# Searching crystals of space group R-3m that contain chlorine for a target band gap

Which of 8 crystals of space group R-3m that contain chlorine has a band gap of 5.0 eV, within 0.1 eV? The band gap is calculated for one candidate at a time with PBE in SIESTA 5.4.2.

Known beforehand is the mean atomic mass of every candidate:

\begin{tabular}{lr}
\hline
candidate & mean atomic mass (u) \\
\hline
Na2BrCl & 40.33 \\
Li4BrCl3 & 26.75 \\
Na3Ag2Cl5 & 46.20 \\
Cs4TiGeCl12 & 59.86 \\
Sr2BN2Cl & 41.59 \\
Mn2PCl & 44.08 \\
K4NaCl5 & 35.66 \\
CsNaCl2 & 56.70 \\
\hline
\end{tabular}

Earlier results for crystals of space group R-3m that contain chlorine show that a higher mean atomic mass mostly goes with a smaller band gap. This guides the choice among the candidates.

1. Na2BrCl goes first and gives 4.2 eV.
2. The value is too low. So the next pick is K4NaCl5, whose mean atomic mass is lower, at 35.66 u. It gives 5.0 eV.

Its value meets the target of 5.0 eV. This is the crystal that was looked for.